The elastic constant C12 is calculated with PET-OMat-S in UPET 0.3.1 for one candidate at a time, until one of 10 crystals of space group R3m gives 75.2 GPa within 4.0 GPa. Values of mean nearest-neighbour distance already calculated for the candidates are collected in the following table.

| candidate | mean nearest-neighbour distance (Å) |
|---|---|
| NaTiNCl | 2.347 |
| Si4Ge7Sn3 | 2.485 |
| Al2PN | 2.038 |
| SiGePbC | 2.129 |
| LiFe3Co3Si3Ge | 2.365 |
| Hf2Nb2RuN5 | 2.195 |
| YAlN2 | 2.005 |
| AlGa4Sb3As2 | 2.571 |
| CrAgS2 | 2.415 |
| Hg7Te5Se2 | 2.809 |

For crystals of space group R3m, earlier calculations indicate that the elastic constant C12 is mostly lower where the mean nearest-neighbour distance is larger. Candidates are selected with this in mind. Hg7Te5Se2 is calculated first, giving 22.8 GPa. This is too low, so a crystal with a smaller mean nearest-neighbour distance is taken next: AlGa4Sb3As2, with 2.571 Å. It gives 29.6 GPa. Too low. A smaller mean nearest-neighbour distance is chosen next, that of NaTiNCl (2.347 Å), which yields 52.2 GPa. A straight line through the last two results puts the target at a mean nearest-neighbour distance of about 2.119 Å. SiGePbC comes nearest among those left (2.129 Å) and gives 46.8 GPa. The result for SiGePbC moved away from the target, against the rule of thumb, so the mean nearest-neighbour distance is not all that counts. The search is continued. Since the value is too low, YAlN2 is calculated next for its smaller mean nearest-neighbour distance of 2.005 Å. The result is 75.2 GPa. The search among the crystals ends here, since this one fulfils the condition.